We want the density of Al2SnO5 (P-1) to come to 4.73 g/cm³, give or take 0.01 g/cm³, and we look for the biaxial strain in the (001) plane that does this. Each run is a PBE calculation in VASP. Our choice is restricted to -1.6, -0.8, 0, +0.8 and +1.6 %, because these are the only settings at which a run can be done.

We start at -1.6 % and obtain 4.87 g/cm³. So far the result is too high. We know that stretching a crystal usually lowers its density, and this tells us which side to move to. The next setting is 0 %, and it gives 4.78 g/cm³.

The linear estimate from the two latest results is about +0.89 %. The closest setting to that is +0.8 %, which gives 4.74 g/cm³. That is within the tolerance, and the search ends here.